Here's a search through 9 crystals of three elements for a minimum direct gap of 1.42 eV (tolerance 0.10 eV). Each minimum direct gap is a revPBE calculation in GPAW, done one candidate at a time. Structural relaxation was done separately, with PBE, before any of these values were calculated.

Known mean atomic mass for all candidates:

| candidate | structure | mean atomic mass (u) |
|---|---|---|
| Pb2SeS | Pmm2 | 131.4 |
| CdPbS2 | I4/mcm | 95.9 |
| Hf3TiO8 | P4/mmm | 59.3 |
| SnSiO4 | Cmmm | 35.1 |
| Mg3ZnO4 | I4/mmm | 25.3 |
| In2BrCl | P4/mmm | 86.2 |
| Cd2SO4 | P2/c | 45.8 |
| ZnAl2O4 | spinel | 26.2 |
| K2SnCl6 | P4/mnc | 45.5 |

Among crystals of three elements, the earlier data show mean atomic mass and minimum direct gap mostly moving in opposite directions: a higher mean atomic mass usually means a smaller minimum direct gap. The choice of candidates follows that.

I started with SnSiO4, which gives 1.60 eV. That's too high, so next is a crystal with a higher mean atomic mass: K2SnCl6, at 45.5 u. It gives 2.73 eV. K2SnCl6 went in the opposite direction to what the mean atomic mass suggested, so the mean atomic mass is only a rough guide. Since the result is above the target, I picked a crystal with a higher mean atomic mass, In2BrCl with 86.2 u, and got 1.18 eV. The value falls short, so the search moves to a lower mean atomic mass. Hf3TiO8, with 59.3 u, comes out at 1.42 eV. This crystal fits 1.42 eV, which means the search is over after four runs.